The question is which share of Rh replaced by Ru gives Rh (fcc) a volume per atom of 13.76 Å³, to within 0.01 Å³, and it is answered by optB86b-vdW calculations in VASP. Calculations are available only at 0, 25, 50, 75 and 100 %, so the answer has to be chosen from among these settings.

We begin at 50 % and obtain 13.65 Å³.

This is too low, and with a single run it is not clear which way to go, so a second run is made at 0 %. It gives 13.76 Å³. At 0 % we obtain 13.76 Å³, close enough to 13.76 Å³, so the search is complete after two runs.